**TiPt3 (Cu3Au type): maximum zone-centre phonon frequency without LO shift against biaxial strain in the (001) plane**

The task is to find the biaxial strain in the (001) plane for which the maximum zone-centre phonon frequency without LO shift of TiPt3 (Cu3Au type) equals 182 cm⁻¹, allowing 1 cm⁻¹. Runs are done with r2SCAN in VASP. Only -2.4, -1.2, 0, +1.2 and +2.4 % can be run, and nothing else is available.

Began at 0 % and got 173 cm⁻¹. Since the value is too low and one run cannot show the trend, a run at +1.2 % follows. It gives 171 cm⁻¹.

The value moved the wrong way. Switched to the opposite side, −1.2 %, which gives 182 cm⁻¹. Inside the tolerance, so search finished. Total: three runs.